The aim is to find, among 9 crystals of two elements, one with a band gap of 2.4 eV, within 0.2 eV. We calculate the band gap for one candidate at a time with PBEsol+D3 in GPAW 26.7.0. All geometries were relaxed with PBEsol first, and the values here were calculated on those. We already have the mean atomic mass for all candidates, as shown here:

<table>
<tr><th>candidate</th><th>mean atomic mass (u)</th></tr>
<tr><td>InN (wurtzite)</td><td>64.41</td></tr>
<tr><td>AlN (wurtzite)</td><td>20.49</td></tr>
<tr><td>GeC (wurtzite)</td><td>42.32</td></tr>
<tr><td>BN (wurtzite)</td><td>12.41</td></tr>
<tr><td>Sb2Te3 (I4_1md)</td><td>125.26</td></tr>
<tr><td>AlN (rock salt)</td><td>20.49</td></tr>
<tr><td>AlIn (R-3m)</td><td>70.90</td></tr>
<tr><td>GaN (wurtzite)</td><td>41.87</td></tr>
<tr><td>InSb (wurtzite)</td><td>118.29</td></tr>
</table>

For crystals of two elements, earlier results point to a rule: a higher mean atomic mass usually means a smaller band gap. That guides the choice of candidates.

1. A first calculation for AlN (rock salt) gives a band gap of 4.5 eV.
2. Since that is too high, we pick AlIn, whose mean atomic mass is higher at 70.90 u. Its result is 0.0 eV.
3. From the last two results, a straight line suggests a mean atomic mass of roughly 44.01 u. We try GeC (42.32 u), the nearest remaining, and get 2.3 eV.

That fits, so the search stops with this crystal.